At which thickness of a film with (001) faces does AlMoB (Cmcm) have a work function of 4.41 eV? Tolerance 0.01 eV. Runs use PBEsol in GPAW. We can compute at 6.2, 7.7, 9.3 and 10.8 Å and at no other settings.

Initial setting 10.8 Å. Got 4.39 eV. The value from the first run was too low. That run was already at an end of the available settings. So the search moves to the one side left. Next is 9.3 Å, with 4.41 eV. Close enough to 4.41 eV. Search done after two runs.